## Crystals of space group R-3m that contain platinum: picking a crystal by its degree of spin polarisation near the Fermi level

Find one of 11 crystals of space group R-3m that contain platinum whose degree of spin polarisation near the Fermi level is 49 %, within 3 %. You compute the candidates one after another using r2SCAN in VASP 6.6.1. All calculations use geometries relaxed beforehand with PBEsol. The table below lists the mean atomic mass of every candidate, which is already known.

| candidate | mean atomic mass (u) |
|---|---|
| Fe2NiPt | 91 |
| MnAl2Pt4Ru | 124 |
| Co2PtRh | 104 |
| MnFeCo3Pt3 | 109 |
| Hf2FePt3 | 166 |
| MnAl2Pt4Ir | 135 |
| MnGa2Pt4Re | 145 |
| CoCu4Pt | 85 |
| Nb2FePt3 | 138 |
| NiPt | 127 |
| FeNi2Pt | 92 |

Earlier results for crystals of space group R-3m that contain platinum show that a higher mean atomic mass mostly goes with a lower degree of spin polarisation near the Fermi level. We use this to choose the next candidate. The search begins with FeNi2Pt. The calculation yields a degree of spin polarisation near the Fermi level of 69 %. Since the value exceeds the target, MnFeCo3Pt3 comes next, with a higher mean atomic mass of 109 u. It gives 52 %. That matches the target of 49 %, and the search ends after two runs.